**Looking through crystals of space group R3 for a target value of minimum direct gap**

Question: which of 11 crystals of space group R3 has a minimum direct gap of 4.3 eV, within 0.1 eV? The minimum direct gap is calculated for one candidate at a time, with PBE in ABINIT.

Listed here: volume per atom for every candidate, taken from earlier calculations.

| candidate | volume per atom (Å³) |
|---|---|
| ZnCdSn2O6 | 12.7 |
| AlGa2InO6 | 10.4 |
| Li2TiMoO6 | 10.3 |
| Li2MoSnO6 | 10.7 |
| Ru4Si3Ge | 13.6 |
| ScAl5N6 | 11.2 |
| AlIn3O6 | 12.0 |
| Li2ZrMoO6 | 11.0 |
| Li2HfMoO6 | 10.9 |
| Al5BN6 | 9.8 |
| Mg2ZrGeO6 | 10.9 |

Guide for the choice: in earlier results for crystals of space group R3, a larger volume per atom mostly comes with a smaller minimum direct gap. Beginning with Li2ZrMoO6 gives 2.7 eV. To bring the value up, Al5BN6 is chosen (volume per atom 9.8 Å³, smaller). Result: 4.3 eV. This crystal fits the target, and the search ends after two runs.